MgZn2CdO4 (Amm2): adjusting biaxial strain in the (001) plane to reach a required minimum optical phonon frequency

The task is to find the biaxial strain in the (001) plane at which MgZn2CdO4 (Amm2) has a minimum optical phonon frequency of 46.6 cm⁻¹, to within 0.6 cm⁻¹. Calculations with PBE, run in VASP, are used for this. Only the settings -2.4, -1.2, 0, +1.2 and +2.4 % can be computed.

We begin at +1.2 %, which yields 56.5 cm⁻¹. The result exceeds the target, but from one run alone the direction of change is unknown. A second run at +2.4 % gives 58.9 cm⁻¹. A linear estimate gives about -3.8 %. The next run uses the nearest available setting, -2.4 %, and yields 46.5 cm⁻¹. This meets the target of 46.6 cm⁻¹ within the tolerance. The search is complete.